We look among 12 crystals of space group R3m for one whose density equals 4.880 g/cm³ to within 0.090 g/cm³. Each candidate in turn receives a PET-MAD-S 1.6+D3(BJ) calculation in UPET. The following table lists the mean atomic mass of each candidate, which is known beforehand.

```json
[
  {"candidate": "ZnCd3Te3S", "mean atomic mass (u)": 102},
  {"candidate": "YSc2InN4", "mean atomic mass (u)": 44},
  {"candidate": "AlInSbAs", "mean atomic mass (u)": 85},
  {"candidate": "GaIn6As7", "mean atomic mass (u)": 92},
  {"candidate": "W4SeS7", "mean atomic mass (u)": 87},
  {"candidate": "CdHgTeSe", "mean atomic mass (u)": 130},
  {"candidate": "Cd7Se3S4", "mean atomic mass (u)": 82},
  {"candidate": "Bi3SbTe3Se3", "mean atomic mass (u)": 137},
  {"candidate": "BiSbTeS2", "mean atomic mass (u)": 104},
  {"candidate": "Zn2Cd3Te3S2", "mean atomic mass (u)": 91},
  {"candidate": "ZnCdTe2", "mean atomic mass (u)": 108},
  {"candidate": "ZnGaPS", "mean atomic mass (u)": 50}
]
```

Earlier calculations on crystals of space group R3m reveal a trend: the crystals with a higher mean atomic mass mostly show a higher density as well. The search follows this trend.

For ZnGaPS, our first candidate, the calculation yields 4.185 g/cm³.

Too low a value calls for a higher mean atomic mass. With 85 u, AlInSbAs fits, and its calculation yields 4.942 g/cm³.

This is the crystal the search looks for, and the search ends after two runs.